The aim is to find the biaxial strain in the (010) plane that gives Mg6ZnCdO8 (P2/m) a minimum direct gap of 2.62 eV, within 0.01 eV. This is worked out with a series of calculations using AM05 in VASP 6.6.1. Before these calculations, the structures had been relaxed with r2SCAN. The possible settings are 0, +0.5, +1 and +1.5 %. Runs at other values are not an option.

At 0 %, the first calculation comes out at 2.79 eV. The opening run sat at one end of the range of settings, and its value was too high. With only one direction left to explore, we move to +0.5 %, which produces 2.75 eV. The result moved toward the target without reaching it. A run further on, at +1 %, gives 2.68 eV. A linear estimate from the last two runs points to about +1.43 %. The nearest setting we can use is +1.5 %, and it gives 2.61 eV. With this result inside the tolerance, the search is complete after four runs.